The aim is a mean nearest-neighbour distance of 2.355 Å (tolerance 0.001 Å) for NiSi2 (fluorite), to be reached by varying the biaxial strain in the (001) plane. Calculations use PBE in GPAW. Only the settings -1.2, 0, +1.2 and +2.4 % are admissible for the calculations.

Starting from 0 %, the calculation gives 2.360 Å.

-1.2 % is chosen next because the value is too high and stretching a crystal usually moves its atoms apart. This run gives 2.355 Å.

The search is complete after two runs, since this value matches the target within the tolerance.